## Finding the right biaxial strain in the (0001) plane for a chosen mean nearest-neighbour distance in Pb2SbBr (P3m1)

The goal is a mean nearest-neighbour distance of 3.1612 Å for Pb2SbBr (P3m1), give or take 0.0020 Å. The question is what biaxial strain in the (0001) plane gets there. We use PBE calculations in CP2K to find out. Runs were possible at a fixed set of settings only. These were -0.75, 0, +0.75 and +1.5 %.

The first run is at 0 %. It gives 3.1422 Å. The search tries +0.75 % next and gets 3.1522 Å. The reason for this choice is simple. The value was too low, and stretching a crystal usually moves its atoms apart.

A linear estimate from the last two results points to about +1.42 %. We run the closest setting, +1.5 %, and get 3.1626 Å. The target is reached, and the search ends after three runs.

The following table gathers the runs described above, in the order they were done.

| strain (%) | mean nearest-neighbour distance (Å) |
|---|---|
| 0 | 3.1422 |
| 0.75 | 3.1522 |
| 1.5 | 3.1626 |